This entry searches 12 crystals of space group P-3m1 for a mean nearest-neighbour distance of 3.0261 Å within 0.0400 Å. Each candidate is calculated in turn with PBE+D3(BJ) in GPAW. The candidates and their mean atomic masses, known in advance:

| candidate | mean atomic mass (u) |
|---|---|
| LiHgB2C2 | 42.20 |
| Zn2Ga2Te5 | 100.91 |
| ZrTiTe4 | 108.25 |
| VTeS | 70.20 |
| MgH2O2 | 11.66 |
| Bi2Sb4Te9 | 136.89 |
| TiSn2S6 | 53.07 |
| TiSn2Se6 | 84.35 |
| TiSn2Te6 | 116.77 |
| Pt3SnS8 | 80.04 |
| CdAu2GeO4 | 80.37 |
| Pt2SnTe6 | 141.61 |

Among crystals of space group P-3m1, a higher mean atomic mass has mostly gone with a larger mean nearest-neighbour distance in earlier results. The choice of the next candidate relies on this, within crystals of space group P-3m1 only. The first candidate is TiSn2Se6, with a mean nearest-neighbour distance of 2.6659 Å. The next candidate, ZrTiTe4, has a higher mean atomic mass of 108.25 u and gives 2.8152 Å. This is too low, so a crystal with a higher mean atomic mass is next: TiSn2Te6, with 116.77 u. It gives 2.8964 Å. The last two results, joined by a straight line, point to a mean atomic mass of about 130.38 u. Of the remaining crystals, Bi2Sb4Te9 (136.89 u) is nearest, with 3.0530 Å. This crystal is the one sought, and the search ends after four runs.